Target: a density of states near the Fermi level of 0.22 states/eV per atom for Zn4SiSn3P8 (C2), within 0.01 states/eV per atom, reached by adjusting the share of Zn replaced by Cu. Each run is an r2SCAN calculation in GPAW. Runs are restricted to the settings 25, 50, 75 and 100 %.

At 50 %, the first result is 0.36 states/eV per atom. The value is too high, and the direction to go is not yet clear. A second run at 25 % gives 0.23 states/eV per atom. The target of 0.22 states/eV per atom is met within the tolerance. The search is complete after two runs.